In this protocol the net spin moment per atom of 10 crystals of space group P4_2/mmc is calculated one crystal after the other with PBEsol in VASP until one of them reaches 1.425 μB within 0.030 μB.

The following table lists the volume per atom of each candidate, as known from earlier calculations.

```
candidate  volume per atom (Å³)
MnNi2Sb                  13.830
GdPtBi                   25.817
HoPtBi                   25.479
MnNi2Si                  11.193
MnAlCo2                  11.155
MnInNiAu                 15.257
CoO                       9.186
FeO                       9.720
MnCoS                    13.140
DyNiSb                   21.653
```

Earlier results for crystals of space group P4_2/mmc show that those with a larger volume per atom mostly also have a larger net spin moment per atom, and this guides the choice of the next candidate.

The calculation for GdPtBi, the first candidate, yields 2.377 μB.

Since the result lies above the target, we turn to a crystal with a smaller volume per atom, namely MnInNiAu at 15.257 Å³. It gives 0.968 μB.

The result is below the target, so we continue with DyNiSb, a candidate with a larger volume per atom (21.653 Å³), and obtain 1.610 μB.

With the target set at 1.425 μB, the computed values and the rule behind the search indicate that the crystal sought should have a volume per atom somewhere between 15.257 Å³ and 21.653 Å³. None of the untried candidates lies in that range, so the search ends after three runs. The result that came nearest was 1.610 μB, obtained for DyNiSb.